Si3Ge (R3m): finding the thickness of a hydrogen-capped film with (11-20) faces that gives the wanted ionisation energy

The task is to find the thickness of a hydrogen-capped film with (11-20) faces that brings the ionisation energy of Si3Ge (R3m) to 4.69 eV, within 0.02 eV. Calculations with r2SCAN in the unnamed code answer it. We restrict the search to 3.9, 7.8, 11.6 and 15.5 Å, since the setup allows runs at these settings only.

The first result is 4.80 eV, at 7.8 Å. We are above the target, but one result cannot show the direction. A second run at 15.5 Å gives 4.66 eV.

We now know the target lies between 7.8 Å and 15.5 Å. A run at 11.6 Å, in between, gives 4.70 eV. This falls within the tolerance, which completes the search in three runs.